The question is at which strain along [110] under uniaxial stress the density of Zr2SiGeO8 (I-4) reaches 5.438 g/cm³, within 0.005 g/cm³. This is answered by calculations with PBE in VASP 6.6.1. Apart from -2.4, -1.2, 0, +1.2 and +2.4 %, no settings are accessible to the runs.

The initial run was done at 0 % and yields 5.459 g/cm³. The value so far is too high. Since stretching a crystal usually lowers its density, the next run uses +1.2 %, which gives 5.437 g/cm³. That lies within the tolerance, and no further runs were needed. If the runs are interpolated, exactly 5.438 g/cm³ corresponds to about +1.15 %.